Finding the shear strain between [0001] and [11-20] that gives B6As (R-3m) a chosen band gap

This section describes a search for the shear strain between [0001] and [11-20] that brings the band gap of B6As (R-3m) to 2.485 eV, within a tolerance of 0.010 eV. All runs used PBEsol in VASP. The setting can take only the values 0, +0.75, +1.5 and +2.25 %, and no other values were available for the calculations.

Starting at 0 %, we obtain 2.621 eV.

Because the first run was made at an extreme setting and its value came out too high, the search can move in one direction only. With +1.5 %, the result is 2.488 eV. With this, the target of 2.485 eV is met within the tolerance, and the search is finished after two runs.